Here the share of S replaced by Te is varied until the mean nearest-neighbour distance of TaS2 (single layer) comes to 2.62 Å, allowing 0.02 Å either way. Each run is a PET-MAD-S 1.6 calculation in UPET. Only the following settings can be run: 0, 33.3, 66.7, 83.3 and 100 %.

A first run at 33.3 % comes out at 2.51 Å.

The value is below the target. With only one point the direction is unknown, so I tried 66.7 % next, which gives 2.58 Å.

A linear estimate based on the last two runs suggests 86 %. The closest setting is 83.3 %, and the calculation there gives 2.62 Å.

That is within tolerance of the target, so the search stops here.